Tuning the band gap of MoTeSe (single layer) by changing the biaxial strain in its plane

For MoTeSe (single layer), we looked for the biaxial strain in its plane at which the band gap was 1.752 eV, give or take 0.008 eV. We ran HSE06 in VASP at one setting after another. Before these calculations, the crystal structures had been relaxed with PBE. We could only run calculations at 0, +0.5, +1 and +1.5 %, so we limited the search to these settings.

We began with a run at 0 %, which gave 1.806 eV. We had started at one end of the range, and the result there was already too high. Because no setting lay further out on that side, the search could only continue in the other direction. The next run used +0.5 % and returned 1.753 eV. That was close enough, and the search ended here.